For CO2 (Ima2), the biaxial strain in the (010) plane that brings the band gap to 6.810 eV within 0.020 eV was sought through calculations with PBE+D3(BJ) in SIESTA 5.4.2. Calculations can be performed only at the following settings: -2, -1, 0, +1 and +2 %.

The calculation at 0 %, the first of the series, gave 6.950 eV. As the value was too high and the direction of change was not yet known, a second run was made at +1 %. It gave 6.798 eV. As this falls within the tolerance, no further settings were examined.